Which of 15 films with (001) faces that contain boron has a net spin moment per atom of 0.795 μB, within 0.030 μB? Calculations with PBEsol in VASP, one candidate at a time, can find out.

As a starting point, here is the density of states near the Fermi level of each candidate from earlier calculations.

```json
[
  {"candidate": "Fe3NiB4(001)", "crystal structure": "–", "film": "8 Å, Ni at the surface", "DOS within 0.2 eV of the Fermi level (states/eV per atom)": 0.69},
  {"candidate": "Ta2FeNiB4(001)", "crystal structure": "–", "film": "8 Å, Fe at the surface", "DOS within 0.2 eV of the Fermi level (states/eV per atom)": 0.48},
  {"candidate": "Al2Fe5B3(001)", "crystal structure": "–", "film": "7 Å, Al at the surface", "DOS within 0.2 eV of the Fermi level (states/eV per atom)": 0.67},
  {"candidate": "CrB(001)", "crystal structure": "Cmcm", "film": "11.6 Å", "DOS within 0.2 eV of the Fermi level (states/eV per atom)": 0.73},
  {"candidate": "MnFe3B4(001)", "crystal structure": "–", "film": "8 Å, Mn at the surface", "DOS within 0.2 eV of the Fermi level (states/eV per atom)": 0.66},
  {"candidate": "Mg2MnB6(001)", "crystal structure": "C2/m", "film": "12.3 Å", "DOS within 0.2 eV of the Fermi level (states/eV per atom)": 0.33},
  {"candidate": "Fe2MoB4(001)", "crystal structure": "Immm", "film": "6.2 Å", "DOS within 0.2 eV of the Fermi level (states/eV per atom)": 0.58},
  {"candidate": "FeB4(001)", "crystal structure": "Pnnm", "film": "7.5 Å", "DOS within 0.2 eV of the Fermi level (states/eV per atom)": 0.28},
  {"candidate": "GdB12(001)", "crystal structure": "Fm-3m", "film": "11.2 Å", "DOS within 0.2 eV of the Fermi level (states/eV per atom)": 0.19},
  {"candidate": "FeOsMoB4(001)", "crystal structure": "–", "film": "12 Å, Os at the surface", "DOS within 0.2 eV of the Fermi level (states/eV per atom)": 0.48},
  {"candidate": "Fe3CoB4(001)", "crystal structure": "–", "film": "8 Å, Co at the surface", "DOS within 0.2 eV of the Fermi level (states/eV per atom)": 0.71},
  {"candidate": "FeB(001)", "crystal structure": "Pnma", "film": "9.9 Å", "DOS within 0.2 eV of the Fermi level (states/eV per atom)": 0.69},
  {"candidate": "FeCoMoB4(001)", "crystal structure": "–", "film": "12 Å, Co at the surface", "DOS within 0.2 eV of the Fermi level (states/eV per atom)": 0.57},
  {"candidate": "MnB(001)", "crystal structure": "Pnma", "film": "6.1 Å", "DOS within 0.2 eV of the Fermi level (states/eV per atom)": 0.76},
  {"candidate": "VFeMoB4(001)", "crystal structure": "–", "film": "12 Å, V at the surface", "DOS within 0.2 eV of the Fermi level (states/eV per atom)": 0.67}
]
```

Guided by earlier results for films with (001) faces that contain boron, the search relies on the finding that those with a higher density of states near the Fermi level mostly show a larger net spin moment per atom.

The first candidate is Ta2FeNiB4(001), and its net spin moment per atom comes out as 0.146 μB.

Below the target, then. Next in line is MnB(001), chosen for its higher density of states near the Fermi level of 0.76 states/eV per atom, and it gives 0.780 μB.

That matches the target of 0.795 μB, so this crystal is the one sought.